Using r2SCAN in VASP 6.6.1, I search for the biaxial strain in the (0001) plane that gives GaN (wurtzite) a volume per atom of 12.24 Å³, with a tolerance of 0.04 Å³. The workflow only runs at a fixed set of settings, so I can choose among 0, +1.5, +3 and +4.5 % and no other values.

My first run is at +1.5 % and gives 11.70 Å³. At this point the result was too low. It is known that stretching a crystal usually gives it more volume, so the next run used +4.5 % and gave 12.24 Å³. So the answer is +4.5 %, with 12.24 Å³, found in two runs.